**A search over share of Ga replaced by Sc for a chosen lattice parameter c of Ga3InO6 (R3)**

Calculations with PBEsol in the unnamed plane-wave code were used to determine at which share of Ga replaced by Sc the lattice parameter c of Ga3InO6 (R3) came to 14.274 Å, within 0.030 Å. Runs could be performed only at 0, 33.3, 66.7 and 100 %.

A first run was made at 33.3 % and gave 14.021 Å. The value was too low. Since one run alone did not show which way to go, a second run followed at 66.7 %, giving 14.137 Å.

That step moved towards the target without reaching it, and a run further on, at 100 %, gave 14.285 Å. The result lay within the tolerance of the target, so the search for 14.274 Å was complete after three runs. Interpolation between the runs put the setting for exactly 14.274 Å at about 97.5 %.

The complete sequence of runs is summarised in the table that follows.

| share replaced (%) | c (Å) |
|---|---|
| 33.3 | 14.021 |
| 66.7 | 14.137 |
| 100 | 14.285 |